The mean nearest-neighbour distance of ZnCu2SnO4 (P4mm) should reach 1.9955 Å within 0.0005 Å. The pressure is varied to find the point. Method: PBE+D3(BJ), program: VASP 6.6.1. The choice is limited to 0, 1, 2, 3 and 4 GPa. Runs at other settings are not possible.

Run 1, at 1 GPa: 1.9984 Å. The value so far is too high. It is known that pressure usually brings the atoms closer together. So the next setting is 2 GPa. It gives 1.9957 Å. This is within the tolerance. The search ends here.